PBE calculations in VASP locate the biaxial strain in the (001) plane that gives Zn2CoAg (P4/mmm) an in-plane stress of 0.212 GPa, within 0.050 GPa. The setup permits calculations at -1, -0.5, +0.5 and +1 % and at no other settings.

Starting at +1 %, the result is 0.470 GPa.

The current result is too high, and more stretching needs more tensile stress. The search therefore tries -0.5 % next and obtains -0.231 GPa.

The linear estimate from the last two runs puts the target near +0.45 %. We run the closest setting, +0.5 %, and get 0.217 GPa.

This lies within the tolerance around the target of 0.212 GPa, so the search stops after three runs.

For reference, the table lists each run described above in order of execution.

| strain (%) | in-plane stress (GPa) |
|---|---|
| 1 | 0.470 |
| -0.5 | -0.231 |
| 0.5 | 0.217 |